# The electron affinity across films with (100) faces and the search for a match

Among 11 films with (100) faces, we look for one with an electron affinity of 3.454 eV, within 0.100 eV, calculating the electron affinity with PBEsol in GPAW for one candidate at a time.

For reference, the table below lists the band gap of each candidate, taken from earlier calculations.

```
candidate	crystal structure	film	band gap (eV)
Si2Ge2SnC(100)	Imm2	3.6 Å	0.760
AlGa4As5(100)	Imm2	4.0 Å	1.623
AlIn2Cu3O6(100)	–	14 Å, O at the surface	0.190
BaZnAsF(100)	P4/nmm	8.4 Å	0.948
MgHg2Te2S(100)	Imm2	4.5 Å	1.085
Cd3Te2Se(100)	I-4m2	6.8 Å	1.337
VBS4(100)	I-4	5.0 Å	0.427
SrZrO3(100)	Pnma	5.8 Å	3.372
AlIn2P3(100)	Imm2	8.1 Å	1.334
PbClF(100)	P4/nmm	10.2 Å	3.395
Mg3TeSeS(100)	Imm2	10.7 Å	2.060
```

In earlier results for films with (100) faces, candidates with a larger band gap mostly had a smaller electron affinity, so we let the band gap steer the search.

The search starts with AlIn2Cu3O6(100), which gives 5.550 eV. The value lies above the target, so we move to Mg3TeSeS(100), whose larger band gap of 2.060 eV should help. It gives 3.458 eV. That result lies within the tolerance, which makes this crystal the one sought. The search took two runs in total.